### Finding the biaxial strain in the (001) plane that gives LuAl2 (cubic Laves) a desired volume per atom

Here the question is at which biaxial strain in the (001) plane the volume per atom of LuAl2 (cubic Laves) comes to 19.57 Å³ (within 0.03 Å³). Calculations with PBE in Quantum ESPRESSO provide the answer. Runs are available at -0.75, 0, +0.75 and +1.5 % and at no other settings.

A first run at -0.75 % returns 19.09 Å³. The value so far is too low. Since stretching a crystal usually gives it more volume, the next run moved to +0.75 %, which gave 19.55 Å³. This is within the tolerance of the target value, so the search ends here after two runs.